# Picking a crystal by its effective hole mass from crystals of space group P-43m

The goal is an effective hole mass of 0.309 mₑ, to within 0.010 mₑ, among 9 crystals of space group P-43m. Candidates are calculated one after another with PBE in ABINIT. Earlier calculations give the following minimum direct gaps for the candidates.

```
candidate  minimum direct gap (eV)
Li3NbS4                      3.056
Si3SnC4                      1.818
GaIn3P4                      0.610
SiC7                         2.926
GaB3P4                       0.403
Al4AsP3                      1.315
Al3GaP4                      1.677
GeC7                         2.546
Mg3ZnTe4                     1.802
```

In earlier results for crystals of space group P-43m, minimum direct gaps and effective hole masses mostly rise together: a larger minimum direct gap, a larger effective hole mass. The selection follows this trend.

Starting with Si3SnC4, the effective hole mass comes out at 0.610 mₑ. Since that is too high, Al4AsP3, with a smaller minimum direct gap of 1.315 eV, is next. Result: 0.312 mₑ. It meets the target 0.309 mₑ, and the search ends with this crystal.